### Tuning the density of Au (fcc) by share of Au replaced by Co

This section asks which share of Au replaced by Co gives Au (fcc) a density of 12.6 g/cm³, within 0.5 g/cm³, and answers it with PET-OMat-S calculations in UPET. Calculations can be done at 0, 25, 50, 75 and 100 % and at no other setting.

At 25 %, the first run gives 16.3 g/cm³. This is too high, and one run does not show which way to go, so a second run is made at 75 %. It gives 12.3 g/cm³. With this value the target of 12.6 g/cm³ is met, and no further run is needed.